## Finding a crystal with the required density among crystals that contain nitrogen

Find which of 10 crystals that contain nitrogen has a density within 0.2 g/cm³ of 12.7 g/cm³. Each candidate is calculated in turn, using r2SCAN+SOC in the unnamed plane-wave code. The mean atomic mass, already known for each candidate, is listed below.

\begin{tabular}{lr}
\hline
candidate & mean atomic mass (u) \\
\hline
Ti2GaN (P6\_3/mmc) & 45 \\
RuMo3N4 (P-6m2) & 56 \\
TaMoN2 (Pmm2) & 76 \\
Ta5Nb3N8 (Amm2) & 81 \\
GaCu3N (Pm-3m) & 55 \\
Nb2V2CN3 (P3m1) & 43 \\
Ti2Ta2CN (P3m1) & 81 \\
CrMo3N4 (P-6m2) & 49 \\
HfInN2 (P4/mmm) & 80 \\
Hf3N2 (R-3m) & 113 \\
\hline
\end{tabular}

Earlier results for crystals that contain nitrogen show that those with a higher mean atomic mass mostly have a higher density. This guides the choice. Candidate 1 is TaMoN2, with a density of 12.1 g/cm³. Below target, so the next candidate has a higher mean atomic mass. This is Ta5Nb3N8, at 81 u, giving 12.7 g/cm³. That matches the target within the tolerance, and the search is complete after two runs.